### Finding the biaxial strain in the (100) plane that gives AlIn2N3 (Cmc2_1) a chosen minimum direct gap

Using PBEsol+D3 in SIESTA 5.4.2, we look for the biaxial strain in the (100) plane at which AlIn2N3 (Cmc2_1) reaches a minimum direct gap of 0.644 eV, allowing a deviation of 0.020 eV. Runs exist for 0, +0.75, +1.5 and +2.25 % and for no other settings, so the question has to be answered on this grid.

We start at +1.5 % and obtain 0.545 eV. That is too low, and a single run does not show which way to move, so a second run follows at 0 %. It gives 0.751 eV. From a straight line through the two latest points, the target should lie near +0.78 %. The closest setting available, +0.75 %, yields 0.649 eV. With this value inside the tolerance, the search is complete after three runs.